For HgRuP2 (R3m), we want the pressure that gives a mean nearest-neighbour distance of 2.2919 Å within 0.0020 Å. Calculations with rev-vdW-DF2 in CP2K settle this. We can run the calculations at 0, 1.5, 3 and 6 GPa, and at no other settings.

We start at 0 GPa and obtain 2.3101 Å.

The current result is too high. We know that pressure usually brings the atoms closer together, so we move to 3 GPa, and the value there is 2.2911 Å.

This meets the target of 2.2919 Å within the tolerance, so no further runs are needed. In total the search took two runs.

By interpolation, the setting for exactly 2.2919 Å is about 2.87 GPa.